Control of lattice parameter a in Hf3Se2S4 (C2/m) by share of Hf replaced by Zr

This section searches for the share of Hf replaced by Zr that gives Hf3Se2S4 (C2/m) a lattice parameter a of 13.587 Å, with a tolerance of 0.002 Å. All runs use r2SCAN+D3(BJ), as implemented in the unnamed code. The available settings are limited to 0, 33.3, 66.7 and 100 %.

The search begins at 100 %, with a result of 13.576 Å.

Settings on only one side remain after the first run, at an extreme setting, returned a value that is too low. Running 33.3 % next gives 13.596 Å.

Drawing a straight line through the last two results gives about 63 % for the target. We use 66.7 %, the nearest available setting, and obtain 13.586 Å.

With this result inside the tolerance, the search is complete after three runs.